## The band gap as a search criterion across crystals of space group P6_3mc that contain phosphorus

This search covers 13 crystals of space group P6_3mc that contain phosphorus. We seek a band gap of 1.7 eV within 0.1 eV. Each candidate is calculated in turn with r2SCAN in VASP. The mean nearest-neighbour distance of the candidates, from earlier calculations, is listed below.

\begin{tabular}{lr}
\hline
candidate & mean nearest-neighbour distance (Å) \\
\hline
NaCdP & 2.66 \\
CsSnP & 2.93 \\
Ba3BPO7 & 1.77 \\
NaSnP & 2.72 \\
Ga4SbP3 & 2.40 \\
In4PN3 & 2.22 \\
Ba3AlPO7 & 1.85 \\
CaAlPO & 2.05 \\
NaMgP & 2.64 \\
KSnP & 2.83 \\
Ba3GaPO7 & 1.88 \\
Ga2InP3 & 2.39 \\
AlGa2P3 & 2.36 \\
\hline
\end{tabular}

In earlier results for crystals of space group P6_3mc that contain phosphorus, a smaller band gap mostly comes with a larger mean nearest-neighbour distance. Candidates are chosen with this in mind.

The first candidate is CaAlPO. Its band gap comes out at 2.7 eV. This is too high, so a crystal with a larger mean nearest-neighbour distance is next: AlGa2P3, with 2.36 Å. It gives 1.7 eV. The tolerance is met. The search is complete after two runs.